Adjusting the isotropic strain to set the pressure of InP (zinc blende)

We want to find the isotropic strain at which InP (zinc blende) has a pressure of 2.29 GPa, give or take 0.40 GPa. The runs use PBEsol in the unnamed plane-wave code. For this question the available settings are -3, -2.5, -2, -1.5, -1, -0.5, +1, +1.5, +2 and +2.5 %. Intermediate values cannot be run.

The first run, at +1.5 %, gives -2.69 GPa. The result so far is too low, and compressing the lattice raises the pressure. On that basis the search continues with -1.5 %, which returns 3.36 GPa. Drawing a straight line through the last two results, we expect the target at about -0.97 %. The nearest setting we can use is -1 %, and it gives 2.16 GPa. Since this is within the tolerance, we stop here.